The aim is to find the share of Sc replaced by Lu at which ScS (rock salt) has a density of states near the Fermi level of 0.490 states/eV per atom, to within 0.007 states/eV per atom. I use PBE in the unnamed code. I can run calculations only at the following settings: 0, 25, 50, 75 and 100 %.

I start at 25 % and obtain 0.515 states/eV per atom. This is too high. A single run does not tell me the direction, so I add a run at 0 % and get 0.529 states/eV per atom. The linear estimate from the last two runs is about 70 %. I run the closest setting, 75 %, and get 0.454 states/eV per atom. A straight line through the last two runs reaches the target at about 39 %. The nearest available setting is 50 %, which gives 0.490 states/eV per atom. It matches the target of 0.490 states/eV per atom within the tolerance. Search complete.